At which biaxial strain in the (001) plane the strain normal to the plane of IrO2 (rutile) reaches -0.7 %, within 0.1 %, is determined below by a series of MACE-MPA-0 calculations in MACE. The available runs are restricted to the settings -1.5, -0.75, +0.75 and +1.5 %.

A first calculation at +1.5 % gives -1.2 %.
The last value was too low. Because a crystal that is stretched in a plane usually gets thinner across it, the search continued at -0.75 %, where the value is 0.6 %.
From the last two runs, a linear estimate puts the target at approximately +0.88 %. The next run is therefore at +0.75 %, the nearest setting available, and gives -0.6 %.
With this result the target of -0.7 % is met within the tolerance, and the search ends.